For MgFePbH6 (F-43m), the pressure is sought at which the minimum direct gap comes to 2.34 eV (within 0.03 eV). Calculations with HSEsol in VASP were used for this. The structures used were not relaxed with the present method but had been relaxed earlier with PBEsol. Apart from 0, 4, 8, 12 and 16 GPa, no settings are accessible to the runs.

The first run, at 0 GPa, gives 2.48 eV.

4 GPa was taken next, giving 2.34 eV. This follows because the first run, made at an extreme setting, was too high, so only settings on one side were left.

The result is close enough to the target of 2.34 eV, and two runs were needed in total.